The search covers 14 crystals of three elements for a band gap of 1.07 eV ± 0.10 eV. Each candidate is calculated separately with HSE06@PBE in GPAW 26.7.0. Crystal structures were relaxed beforehand with PBE. Mean atomic mass is already known for each candidate:

| candidate | mean atomic mass (u) |
|---|---|
| Si3SnO8 (P3m1) | 28 |
| Na4B2O5 (C2/c) | 18 |
| ZnCd3S4 (Amm2) | 66 |
| NaSbSe2 (P2/c) | 76 |
| MgCd3S4 (Amm2) | 61 |
| KTlF3 (Fm-3m) | 60 |
| Zn2CdO3 (C2) | 49 |
| HfZn2O4 (spinel) | 53 |
| WMoO6 (P4/mmm) | 47 |
| Al5InP6 (P31m) | 36 |
| InAu7O4 (C2/m) | 130 |
| Zn5CdO6 (Cm) | 45 |
| GeSn3O8 (Cmmm) | 46 |
| Na3PS4 (P-42_1c) | 29 |

For crystals of three elements, earlier results link a higher mean atomic mass to a smaller band gap in most cases. This trend guides which candidate comes next.

The search starts with Na3PS4: band gap is 3.34 eV.

The result is above target. Next is NaSbSe2, with a higher mean atomic mass of 76 u, giving 1.25 eV.

To bring the value down, InAu7O4 (mean atomic mass 130 u, so higher) is tried: 1.02 eV.

With this result inside the tolerance, this crystal is the answer. The search ends.